## Looking through crystals of space group I-4m2 for a target value of transverse speed of sound

Using MACE 0.3.16 with MACE-MPA-0, candidates among 9 crystals of space group I-4m2 are calculated one by one until one has a transverse speed of sound of 1.483 km/s, within 0.070 km/s.

Each candidate already has a calculated volume per atom. These are:

\begin{tabular}{lr}
\hline
candidate & volume per atom (Å³) \\
\hline
GaIn2As2P & 26.708 \\
GaIn2Bi2P & 32.673 \\
HfGe2SnO8 & 11.865 \\
Zn4HgS5 & 21.453 \\
Si2Ge & 21.270 \\
GaIn2Sb2P & 30.627 \\
TiMoN & 12.201 \\
Cd5Te4Se & 35.410 \\
Cd3Te2S & 32.891 \\
\hline
\end{tabular}

Earlier results for crystals of space group I-4m2 show that those with a larger volume per atom mostly have a lower transverse speed of sound. This guides the choice.

Run 1 is GaIn2As2P. Result: 2.281 km/s.

To bring the value down, Cd3Te2S is chosen (volume per atom 32.891 Å³, larger). Result: 1.585 km/s.

The result is above target. Next comes Cd5Te4Se, whose volume per atom is larger at 35.410 Å³, and it gives 1.488 km/s.

This is the crystal that was looked for, so the search stops here.